The density of crystals that contain niobium and the search for a target value

Which of 15 crystals that contain niobium has a density of 5.33 g/cm³, within 0.30 g/cm³? To answer this, the density was calculated one candidate at a time using r2SCAN in VASP. Each candidate is listed below together with its mean atomic mass, which was known in advance.

```
candidate	mean atomic mass (u)
Nb2CN (I4/mmm)	53
NbW2CN2 (P-6m2)	83
Nb2SiC (Pmmn)	56
NbSi3Ge2C2 (Amm2)	43
MgNbC2 (P4/mmm)	35
Sr4Nb2O9 (P-3m1)	45
NbCoCu (Imma)	72
ZrHf2NbN4 (P-6m2)	75
Ti3Nb2VN6 (Amm2)	39
BaSrTiNbO6 (Pmmm)	46
ZrNb7N8 (Cmmm)	53
TaNbP2 (P1)	84
TaNbBi2O8 (P2/c)	68
Zr2Ta3NbN3 (Cm)	96
Ba2SrCaNb4O12 (I4/mmm)	48
```

For crystals that contain niobium, earlier results indicate that a higher mean atomic mass usually goes together with a higher density. This helped in deciding which candidate to try.

1. The first candidate is TaNbBi2O8, whose density comes out as 7.21 g/cm³.
2. Because the last result is too high, Nb2CN was taken next, as its mean atomic mass of 53 u is lower, and the calculation gives 7.98 g/cm³.
3. Contrary to the rule of thumb, the result for Nb2CN went away from the target, showing that the mean atomic mass is not all that counts, and so the search carries on. Because the last result is too high, MgNbC2 was taken next, as its mean atomic mass of 35 u is lower, and the calculation gives 5.19 g/cm³.

Since this result lies within the tolerance, this crystal is the one being looked for, and the search was complete after three runs.